Among 11 crystals of three elements, the aim was to find one whose maximum zone-centre phonon frequency without LO shift is 880 cm⁻¹, give or take 30 cm⁻¹. Each candidate was calculated in turn with PBEsol, using VASP.

From earlier calculations, the volume per atom of each candidate is as follows:

| candidate | volume per atom (Å³) |
|---|---|
| VNiAs (half-Heusler) | 14.2 |
| YIn4N5 (I4/m) | 12.9 |
| CaHF (half-Heusler) | 13.1 |
| Si7SnC8 (P3m1) | 11.0 |
| LuNbO4 (P-4m2) | 11.1 |
| AlGa2As3 (I-4m2) | 22.8 |
| AlInS2 (C2/c) | 23.2 |
| CsAgCl2 (P4/nmm) | 30.0 |
| SrBe2N2 (I4/mcm) | 11.7 |
| VAlB (Cmcm) | 10.8 |
| HfSeO (half-Heusler) | 17.0 |

I chose candidates with one trend in mind: in earlier results for crystals of three elements, those with a larger volume per atom tend to have a lower maximum zone-centre phonon frequency without LO shift. The first candidate was AlInS2, with a maximum zone-centre phonon frequency without LO shift of 493 cm⁻¹. That is too low, so the next candidate had a smaller volume per atom: VNiAs, at 14.2 Å³. It gave 253 cm⁻¹. The result for VNiAs moved away from the target, against the rule of thumb, so the volume per atom is clearly not all that counts. Being below the target, this pointed towards a smaller volume per atom, so I took VAlB next, with a volume per atom of 10.8 Å³, and got 862 cm⁻¹. So this is the crystal in question, and the search ended after three runs.